Among 12 crystals of space group I4/m, the one with a density of states near the Fermi level of 0.197 states/eV per atom, within 0.040 states/eV per atom, was sought by calculating one candidate after another with LDA in FLEUR MaX-R8.1. Before these calculations, all structures were relaxed with PBEsol.

Each candidate's mean atomic mass, available before the search, appears in the table below.

```
candidate  mean atomic mass (u)
Li4TiH4                     8.9
Sr2NbSnO6                  48.3
CrNi4                      57.4
HfRuPb2O6                  79.0
NbNi4                      65.5
Ni4Mo                      66.1
Li4SnH4                    16.7
Sr2RuSnO6                  49.1
TiRuPb2O6                  65.9
Li4VH4                      9.2
Sr2HfRuO6                  55.1
Li4MoH4                    14.2
```

Since earlier results for crystals of space group I4/m mostly pair a higher mean atomic mass with a higher density of states near the Fermi level, candidates were chosen with this in mind. The first candidate is Sr2HfRuO6, whose density of states near the Fermi level comes out as 0.347 states/eV per atom. Being too high, the result leads to Sr2NbSnO6, a candidate with a lower mean atomic mass of 48.3 u. Its calculation gives 0.185 states/eV per atom. This is the crystal that was sought, and the search ends here.